## In search of the right thickness of a film with (11-20) faces: the minimum direct gap of Cd4Te2SeS (R3m)

Calculations with PBEsol, performed in Quantum ESPRESSO 7.5, are used to locate the thickness of a film with (11-20) faces at which Cd4Te2SeS (R3m) has a minimum direct gap of 1.362 eV, within 0.040 eV. Within this study, a crystal can be computed at 4.4, 6.6, 8.8 and 11 Å only.

The first run, at 4.4 Å, gives 1.956 eV. Since the first run already used an extreme setting and its result came out too high, there was no choice about the direction of the next step. That step was 6.6 Å, with a result of 1.476 eV.

Direction correct, distance too short: the next run goes on to 8.8 Å and gives 1.353 eV. With this result inside the tolerance, the search is complete after three runs.